### Electron affinity among films with (010) faces

We seek, among 8 films with (010) faces, a crystal whose electron affinity is 4.011 eV to within 0.090 eV. Each candidate is calculated in turn using PBEsol in GPAW with local orbitals. The geometries used here come from an earlier relaxation with r2SCAN.

For each candidate, the band gap from earlier calculations is:

| candidate | crystal structure | film | band gap (eV) |
|---|---|---|---|
| In4AsP3(010) | Cm | 10.5 Å | 1.2 |
| CaH2(010) | Pnma | 3.6 Å | 3.4 |
| PbTe(010) | NiAs type | 11.6 Å | 0.4 |
| Zn5Te4Se(010) | Cm | 6.4 Å | 1.7 |
| ZnCd2Te2Se(010) | Imm2 | 4.4 Å | 1.6 |
| ScOF(010) | P2_1/c | 7.7 Å | 2.8 |
| Ge2BiSbTe5(010) | Cm | 9.1 Å | 0.2 |
| Cd3SeS2(010) | Imm2 | 12.6 Å | 1.2 |

For films with (010) faces, earlier results indicate that the electron affinity is mostly smaller where the band gap is larger. The choice of candidates follows this trend.

1. The first run concerns ScOF(010) and gives 1.131 eV.
2. The result is below target, so a smaller band gap is called for. Ge2BiSbTe5(010) has 0.2 eV and comes out at 4.353 eV.
3. From the last two results, a linear estimate gives a band gap of roughly 0.5 eV. Among the candidates left, PbTe(010) is nearest with 0.4 eV. The result is 4.226 eV.
4. The result exceeds the target. We therefore choose In4AsP3(010), whose band gap is larger (1.2 eV), and obtain 4.017 eV.

Since this agrees with the target 4.011 eV, the crystal sought has been found.